### Finding the pressure at which Ba (diamond) reaches a chosen volume per atom

Calculations with PBE in the unnamed code are used to find out which pressure brings the volume per atom of Ba (diamond) to 39.60 Å³, to within 0.80 Å³. Calculations can only be carried out at the following settings: 0, 0.3, 0.7, 1.5, 3, 7.5 and 10 GPa.

A first run is made at 0 GPa, and it gives 56.50 Å³.

At this stage the value is too high. Since pressure lowers the volume per atom, the search moved to 0.7 GPa, and the calculation there gave 52.93 Å³.

A straight line through the last two runs reaches the target at about 3.31 GPa. The nearest setting available is 3 GPa, which gives 47.05 Å³.

From the last two runs, a straight line would reach the target near 5.91 GPa. Since the nearest available setting is 7.5 GPa, the next run uses it and gives 41.67 Å³.

A linear estimate from the last two runs gives about 9.23 GPa. The next run is therefore made at 10 GPa, the nearest available setting, and gives 39.77 Å³.

The result is within the tolerance, so the search is complete after five runs.